## Finding the biaxial strain in the (010) plane that gives KLaPdO3 (C2/m) a target minimum direct gap

We want to find the biaxial strain in the (010) plane at which KLaPdO3 (C2/m) has a minimum direct gap of 0.70 eV, give or take 0.01 eV. The runs use optB88-vdW in CP2K. Structure relaxation was done in an earlier step, using PBE. You can choose from -1.6, -0.8, 0 and +0.8 %. Other settings cannot be run.

Running at 0 % first, we obtain 0.82 eV. Too high so far. A second run at +0.8 % will show which direction to take, and it gives 0.87 eV. The last two results, joined by a straight line, point to about -1.92 %. Running at the nearest available setting, -1.6 %, gives 0.70 eV. The result falls within the tolerance, which completes the search.

The table below lists every run described above, in the order they were carried out.

```
strain (%)  minimum direct gap (eV)
0                              0.82
0.8                            0.87
-1.6                           0.70
```